**Determination of the biaxial strain in the (11-20) plane yielding a specified volume per atom for TeO3 (R-3c)**

A volume per atom of 11.77 Å³, within 0.05 Å³, was sought for TeO3 (R-3c) by varying the biaxial strain in the (11-20) plane. All runs were performed with MS-B86bl in VASP. Runs are restricted to the settings -4.5, -3, -1.5 and 0 %.

The search was begun at 0 %, where 12.09 Å³ was obtained. The result up to this point was too high. This, together with the fact that stretching a crystal usually gives it more volume, led to -1.5 % being calculated next, and 11.78 Å³ was obtained. At -1.5 %, the result of 11.78 Å³ satisfies the target of 11.77 Å³, so that two runs sufficed.